Pressure needed for a given minimum optical phonon frequency in LaGaO3 (cubic perovskite)

We search for the pressure that brings the minimum optical phonon frequency of LaGaO3 (cubic perovskite) to 80.81 cm⁻¹. The tolerance is 2.00 cm⁻¹. All runs use PBEsol in Quantum ESPRESSO 7.5. Calculations can be done for 0, 2, 4 and 6 GPa and for no other setting.

We start at 0 GPa. The result is 67.28 cm⁻¹. The first run sat at the edge of the available settings. Its value came out too low. All remaining candidates lie on one side, and 2 GPa is next. It yields 79.54 cm⁻¹. This is close enough to the target of 80.81 cm⁻¹. The search is complete.